Using MACE-MPA-0 in MACE, candidates among 13 crystals of four elements are calculated one by one until one has an elastic constant C11 within 10 GPa of 87 GPa.

Known volumes per atom of the candidates, from earlier calculations, are listed below.

| candidate | volume per atom (Å³) |
|---|---|
| HfMo2SnO8 (P-4m2) | 10.9 |
| LiMgPtSn (F-43m) | 17.1 |
| MgZn3TeS3 (P3m1) | 23.1 |
| Hf2Nb3VN6 (P3m1) | 10.9 |
| ZnCdSn2Sb4 (I-4) | 34.1 |
| BaCu2B2O6 (I4/mcm) | 14.8 |
| LuScAs2O8 (I-4m2) | 12.5 |
| ZrTaAlC (P-6m2) | 15.7 |
| Ti2Pt2SiGe (R3m) | 17.5 |
| Ta2NbSiC2 (I4mm) | 14.0 |
| Al6Sb2As3P (P3m1) | 19.6 |
| Zn5PbSe3S3 (P3m1) | 24.2 |
| K2NbBiO6 (R3) | 16.9 |

Since earlier results for crystals of four elements mostly pair a larger volume per atom with a lower elastic constant C11, this trend directs the search.

For Ta2NbSiC2, the first candidate, the calculation gives 367 GPa.

Since the value is too high, the search moves to a larger volume per atom. The choice is Zn5PbSe3S3 (24.2 Å³), which gives 76 GPa.

By a linear estimate from the last two results, the target lies at a volume per atom near 23.8 Å³. Closest among the rest is MgZn3TeS3, at 23.1 Å³, which gives 83 GPa.

That matches the target of 87 GPa, and the search stops after three runs.